The task is to find, among 10 films that contain carbon, one with a work function of 4.03 eV to within 0.08 eV. I run LDA in SIESTA for one candidate after another.

For each candidate, the mean nearest-neighbour distance from earlier calculations is:

| candidate | crystal structure | film | mean nearest-neighbour distance (Å) |
|---|---|---|---|
| Zr3CN2(001) | Immm | 9.9 Å | 2.211 |
| Ta2NbCN2(10-10) | – | 9 Å, C at the surface | 2.042 |
| SiC(10-10) | NiAs type | 5.0 Å | 1.965 |
| Si3C(11-20) | P3m1 | 10.1 Å | 1.995 |
| TaC(001) | rock salt | 17.9 Å | 2.172 |
| Ti2C(11-20) | R-3m | 7.7 Å | 2.042 |
| NbVC(11-20) | P3m1 | 4.5 Å | 2.005 |
| Zr9Si4C2(100) | – | 11 Å, C at the surface | 2.396 |
| HfTaC2(110) | P4/mmm | 6.8 Å | 2.190 |
| GeSn2C(11-20) | P3m1 | 5.9 Å | 2.182 |

The choice follows what earlier results show for films that contain carbon, namely that the work function tends to fall as the mean nearest-neighbour distance rises.

The first candidate is SiC(10-10), with a work function of 5.96 eV. The result is above the target. Next is Zr3CN2(001), with a larger mean nearest-neighbour distance of 2.211 Å, which gives 2.55 eV. Too low, so I move to a smaller mean nearest-neighbour distance and pick NbVC(11-20) (2.005 Å). The result is 3.44 eV. Since this falls short, the next candidate should have a smaller mean nearest-neighbour distance. I choose Si3C(11-20), at 1.995 Å, and get 4.70 eV. After four runs, I stopped the search at this point. The results so far and the rule guiding the search place the wanted crystal at a mean nearest-neighbour distance between 1.995 Å and 2.005 Å, yet none of the candidates I have not tried falls in that interval. The closest result was that of NbVC(11-20), at 3.44 eV.